Which of 8 crystals that contain aluminium has a minimum direct gap of 0.78 eV, within 0.05 eV? To find out, we run LDA calculations in GPAW 26.7.0 with local orbitals, one candidate per run. For the structures, we used ones already relaxed with PBEsol, a separate method from the one used here. What we have to start with is the mean atomic mass of each one:

```json
[
  {"candidate": "AlSnBrN2 (I-4m2)", "mean atomic mass (u)": 50.72},
  {"candidate": "Al3Ga2InAs6 (Pm)", "mean atomic mass (u)": 65.40},
  {"candidate": "AlGa2P3 (P3m1)", "mean atomic mass (u)": 43.23},
  {"candidate": "Al3Ga2InP6 (Pm)", "mean atomic mass (u)": 43.42},
  {"candidate": "Al3Ga2InSb6 (Pm)", "mean atomic mass (u)": 88.81},
  {"candidate": "AlGaAsP (P3m1)", "mean atomic mass (u)": 50.65},
  {"candidate": "Al2In2SeS3 (Pm)", "mean atomic mass (u)": 57.34},
  {"candidate": "AlPO4 (I-4)", "mean atomic mass (u)": 20.33}
]
```

Here is what guides the choice: among crystals that contain aluminium, a higher mean atomic mass mostly goes with a smaller minimum direct gap, going by earlier results.

The search opens with Al2In2SeS3, with a minimum direct gap of 1.71 eV. That is too high, so a crystal with a higher mean atomic mass comes next: Al3Ga2InAs6, with a mean atomic mass of 65.40 u. It gives 0.77 eV. This is the crystal that meets 0.78 eV, and we stop.